**Finding the biaxial strain in the (001) plane that gives LaYAl2O6 (I-42m) a target band gap**

We look for the biaxial strain in the (001) plane at which LaYAl2O6 (I-42m) has a band gap of 3.988 eV, within 0.020 eV, and run r2SCAN calculations in VASP 6.6.1 to find it. All structures use geometries that PBE relaxed beforehand. Runs exist only at the following settings: -3, -2, -1 and 0 %.

A first run at -1 % returns 4.104 eV. The result exceeds the target. To learn which way to move, we add a run at -3 % and get 3.870 eV. A straight line through the two latest runs hits the target at roughly -2.0 %. At -2 %, the nearest available setting, the result is 3.996 eV. At -2 %, with 3.996 eV, the search reaches its target of 3.988 eV. It takes three runs.